## Finding the biaxial strain in the (10-10) plane that gives LiTaO3 (R3c) a chosen minimum direct gap

For LiTaO3 (R3c), we want the biaxial strain in the (10-10) plane that gives a minimum direct gap of 5.449 eV within 0.008 eV. Calculations with G0W0@PBEsol in VASP 6.6.1 settle this. Structure relaxation had been done separately, with r2SCAN. Runs are possible only at the following settings: -1.6, -0.8, 0, +0.8 and +1.6 %.

Starting at −0.8 %, we get 5.591 eV.

The value is above the target. Since one run gives no direction, we try −1.6 % next, which gives 5.615 eV.

This step went in the wrong direction, so the next run is at 0 %, on the other side. The result is 5.574 eV.

We are closer, but not there yet. Going further, to +0.8 %, gives 5.503 eV.

A linear estimate from the last two runs puts the target near +1.41 %. We run at +1.6 %, the closest setting available, and get 5.450 eV.

This is within the tolerance, so the search ends here.